Target: a Young's modulus of 48.58 GPa, within 3.00 GPa. Candidates: 11 crystals of space group P-3m1 that contain phosphorus. Method: PET-MAD-S 1.6 in UPET, one candidate per run. Each candidate has a formation energy from earlier calculations. These are listed below.

| candidate | formation energy (eV/atom) |
|---|---|
| CaCd2P2 | -0.73 |
| SrCaCu2P2 | -0.98 |
| Li2LaYCu4P4 | -0.91 |
| Be2PbP2 | -0.20 |
| Mg3P2 | -0.79 |
| Ag3Bi2PSe6 | -0.17 |
| GaIn2AsP2 | -0.06 |
| LiLaCu2P2 | -0.91 |
| Al2AsP | -0.36 |
| SnP | -0.01 |
| P3Se2S | 0.44 |

Among crystals of space group P-3m1 that contain phosphorus, a higher formation energy has mostly gone with a lower Young's modulus in earlier results. The search uses this as a guide.

The search starts with SrCaCu2P2, which gives 119.94 GPa. Since the value is above the target, the search moves to a higher formation energy. GaIn2AsP2, at -0.06 eV/atom, yields 48.47 GPa. The search ends with this crystal.